# A crystal with a target minimum optical phonon frequency among crystals of space group P3m1

To find which of 14 crystals of space group P3m1 comes within 3.00 cm⁻¹ of a minimum optical phonon frequency of 149.11 cm⁻¹, I ran PBE in GPAW 26.7.0 for one candidate at a time.

Below is the volume per atom of each candidate, taken from earlier calculations.

```
candidate,volume per atom (Å³)
InBN2,10.673
CdGeN2,13.959
ZnCd3Te4,34.233
Mg2AsCl,23.588
GaAlSb2,29.981
ZnCuSeS,20.567
Na3Li3Bi2,26.459
AlTlAsP,25.709
Cd2HgTe2S,32.651
SiSn,27.765
Si4SnC5,11.642
AlGaBi2,33.281
MgZnBeTe3,28.658
Ga2SbAs,26.944
```

For crystals of space group P3m1, earlier results show a lower minimum optical phonon frequency mostly in those with a larger volume per atom. The search follows this. The search begins with SiSn, whose minimum optical phonon frequency is 47.78 cm⁻¹. Since the value is too low, the next choice is InBN2, whose volume per atom is smaller at 10.673 Å³. The result is 149.25 cm⁻¹. This is the crystal in question. The search is finished after two runs.